At what pressure does the refractive index at 193 nm of Rb2KNb3O9 (P3m1) reach 0.70, within 0.02? We answer this with r2SCAN calculations in VASP. Pick from 0, 3, 6 and 12 GPa. Those are the only settings we can run.

At 0 GPa, the first run gives 1.01. The first run sat at one end of the settings, and the value was too high. There is nowhere to go but the other way. So the next run uses 3 GPa, which gives 0.90.

Draw a straight line through the last two results. It hits the target near 8.5 GPa. We run at 6 GPa, the closest setting we have, and get 0.80. We moved in the right direction but fell short. So we go on to 12 GPa. It gives 0.71. The search ends here, after four runs, since this result meets the target within the tolerance.